What we set out to find was the strain along [010] under uniaxial stress that brought the Fermi velocity of PtRh2Mo (Pmm2) to 3.532 ×10⁵ m/s within 0.004 ×10⁵ m/s, using TPSS calculations in VASP. The structures we used had already been relaxed with r2SCAN, a different method from the one used here. Only the settings 0, +0.75, +1.5 and +2.25 % are admissible for the calculations.

We opened with a run at +2.25 %. It returned 3.553 ×10⁵ m/s.
That first run, at the outermost setting, gave a value that was too high. Nothing lay past it, so we went the other way to +1.5 %, and the result was 3.531 ×10⁵ m/s.
So we had hit the target within the tolerance and stopped.